The task is to find, among 9 crystals that contain lanthanum, a crystal whose density is 5.05 g/cm³ to within 0.20 g/cm³. Each candidate is calculated separately using SIESTA with optB88-vdW.

Here is the mean atomic mass of every candidate, known in advance.

```
candidate	structure	mean atomic mass (u)
KLaTi2O6	Pmm2	37
La2Cd3Pt3	Amm2	150
La2PN	P4/mmm	81
LaYO3	P3m1	55
LaAlO3	I4/mcm	43
La2Zn3Pt3	Amm2	132
LiLaH2F2	R3m	31
K2Sr3La2O7	Immm	52
LaLuAl2O6	R32	46
```

To choose the next candidate, I relied on earlier results for crystals that contain lanthanum: in these, a higher mean atomic mass mostly comes with a higher density.

I started with La2Cd3Pt3. Its density comes out as 10.94 g/cm³. Above target, so the next candidate is LaLuAl2O6, with a lower mean atomic mass of 46 u. It gives 7.16 g/cm³. Since the result is too high, I moved to LiLaH2F2, whose mean atomic mass is lower at 31 u. The result is 4.16 g/cm³. Drawing a straight line through the two latest results suggests a mean atomic mass of roughly 35 u. The closest remaining crystal is KLaTi2O6, at 37 u, which yields 5.07 g/cm³. I therefore ended the search here, since this is the crystal I set out to find.